For Ge (P6_3/mmc), find the shear strain between [1-100] and [0001] that gives a mean nearest-neighbour distance of 2.4909 Å, to within 0.0006 Å. You compute each setting with PET-OMat-S in UPET 0.3.1. For this task, you pick your runs from 0, +1.12, +2.25 and +3.38 % and from nothing else.

At 0 %, the first calculation yields 2.4945 Å. The first value is too high, and the setting behind it already lies at the edge of the range. The remaining candidates all lie on one side, and +2.25 % comes next. It yields 2.4891 Å.

A straight line through the last two runs reaches the target at about +1.5 %. The nearest available setting is +1.12 %, which gives 2.4920 Å. None of the available settings works. The results for +1.12 % and +2.25 % enclose the target of 2.4909 Å, and both lie outside the tolerance. Of the two, +1.12 % comes closest with 2.4920 Å. A linear estimate places the target at about +1.5 %.

Here are all the runs so far, listed in the order in which they were done.

| strain (%) | mean nearest-neighbour distance (Å) |
|---|---|
| 0 | 2.4945 |
| 2.25 | 2.4891 |
| 1.12 | 2.4920 |